The aim here is a lattice parameter a of 4.8508 Å for SrMg2Bi2 (P-3m1), accurate to 0.0020 Å, and the setting to vary is the share of Bi replaced by Sn. All runs use PBE in SIESTA. The calculations are limited to a fixed set of settings, namely 0, 8.33, 16.67 and 25 %, and no values in between are available.

The first run, at 25 %, gives 4.8324 Å.

The first run used a setting at one end of the available range, and its value came out too low. Only settings on one side remain, so the next run uses 8.33 %. It gives 4.8647 Å.

The straight line through the two most recent results crosses the target close to 15.5 %. So we run at 16.67 %, the nearest setting, and get 4.8509 Å.

With this the target of 4.8508 Å is reached within the tolerance, and the search ends after three runs.